The task is to find which of 13 crystals of space group P4/nmm has a linear thermal expansion coefficient at 300 K of 9.94 ×10⁻⁶/K, to within 0.80 ×10⁻⁶/K. Calculations with PBEsol in VASP give the linear thermal expansion coefficient at 300 K of one candidate at a time. Previous calculations fix the shear modulus of every candidate. The table below gathers these results.

```
candidate  shear modulus (GPa)
NaMgSb                    16.3
YAgSb2                    38.2
HfCd                      36.6
NbWC                     158.6
CaAgTeF                   26.4
TaMoN                    183.5
KMgSb                     15.3
KLiS                      19.2
ZrSiS                     95.7
ZrSiSe                    82.0
TaRuN                    165.8
SrHBr                     22.9
CaZnSbF                   10.3
```

Earlier results indicate that, within crystals of space group P4/nmm, the linear thermal expansion coefficient at 300 K is mostly smaller where the shear modulus is higher. This trend guides the selection. The first candidate is CaZnSbF, and its linear thermal expansion coefficient at 300 K is 19.19 ×10⁻⁶/K. The value lies above the target, and ZrSiSe, with a higher shear modulus of 82.0 GPa, comes next. The calculation yields 8.97 ×10⁻⁶/K. The result falls short of the target. We turn to a crystal with a lower shear modulus, YAgSb2 with 38.2 GPa, and obtain 14.49 ×10⁻⁶/K. This search ends without success. Judging by the guiding rule and the results to date, the wanted crystal should show a shear modulus from 38.2 GPa to 82.0 GPa. The candidates not yet tried all lie outside that interval. The closest value comes from ZrSiSe: 8.97 ×10⁻⁶/K.